Determination of the biaxial strain in the (001) plane at which HfGeO4 (I4_1/a) attains a prescribed minimum direct gap

Calculations with PBEsol, performed with Quantum ESPRESSO, are used to establish at which biaxial strain in the (001) plane the minimum direct gap of HfGeO4 (I4_1/a) comes to 4.134 eV within 0.030 eV. The settings open to calculation are restricted to -1.2, 0, +1.2 and +2.4 %.

A value of 4.332 eV results from the first run, at 0 %. This value is too high. Since a single run does not show in which direction to proceed, a second run is made at +1.2 %. It gives 4.147 eV. The deviation from the target of 4.134 eV is within the tolerance, so the search stops here, after two runs in all.